To find the pressure at which HfTiPb2O6 (P4mm) attains a change in volume per atom of -10.586 %, within 0.400 %, we performed a series of PW91 calculations with SIESTA. Since runs are possible only at 5, 10, 15 and 20 GPa, the answer is restricted to these values.

The search started from 15 GPa, which gives a value of -8.726 %. As this exceeds the target and the direction of the dependence was not yet known, we made a second run at 5 GPa and obtained -3.698 %. The straight line defined by the last two results crosses the target at approximately 18.7 GPa, so the next run was made at 20 GPa, the nearest available setting. It yields -10.733 %. This is close enough to the target of -10.586 % to fall within the tolerance, which ended the search.

The runs described above are summarized in the following table in the sequence in which they were made.

```
pressure (GPa)  change in volume (%)
15                            -8.726
5                             -3.698
20                           -10.733
```